Search for the biaxial strain in the (010) plane that brings the volume per atom of SiSn3O8 (Pmmm) to 11.226 Å³, within 0.030 Å³, using rigid-ion Morse calculations in LAMMPS 22 Jul 2025. The available settings are -2, -1, 0, +1 and +2 %. No runs are possible between or beyond them.

At -1 % the result is 10.905 Å³. +1 % next, because the value is too low and stretching a crystal usually gives it more volume. Result: 11.216 Å³. Inside the tolerance, so search finished. Total: two runs.